At what pressure does the density of TiNbMo2N4 (Cm) reach 7.708 g/cm³, to within 0.006 g/cm³? This question is addressed here by calculations with MACE-MPA-0 in MACE. The set of settings at which calculations were possible is limited to 0, 1.5, 3 and 4.5 GPa.

The search begins at 1.5 GPa, where the value obtained is 7.748 g/cm³. At this stage the result is too high. It is known that pressure raises the density, and the search therefore moves to 0 GPa. This setting gives 7.707 g/cm³. This lies within the tolerance around the target of 7.708 g/cm³, and the search ends after two runs. Interpolating between the calculated points, a value of exactly 7.708 g/cm³ would correspond to roughly 0.04 GPa.